Target: a volume per atom of 20.15 Å³ for VGaS4 (Cmcm), within 0.05 Å³. The setting varied is biaxial strain in the (001) plane, and each run is carried out with PET-OMAD-S in UPET. The permitted settings are fixed at -1.6, -0.8, 0, +0.8 and +1.6 %, and no other values can be requested.

A first calculation at 0 % returns 20.44 Å³.

At this point the result is too high. It is known that stretching a crystal usually gives it more volume, so the search moves to -0.8 %, obtaining 20.16 Å³. As this falls within the tolerance, the search is complete after two runs.